The question for ScTa2AlO8 (P2) is at which strain along [001] under uniaxial stress its band gap reaches 3.408 eV, within 0.009 eV. We are answering it with PBE calculations in GPAW. The crystal structures were relaxed beforehand with PBEsol. The available settings are 0, +1, +2 and +3 %, and nothing in between can be run.

At 0 %, the starting point, the result is 3.594 eV. A value that is too high from the very end of the range narrows things down to one side. Our next run therefore used +1 %, and it returned 3.532 eV. A linear estimate from the last two runs points to about +3.0 %. The nearest available setting is +3 %, and it gives 3.405 eV. We are now within the tolerance of the target, so no further runs are needed. In total the search took three runs.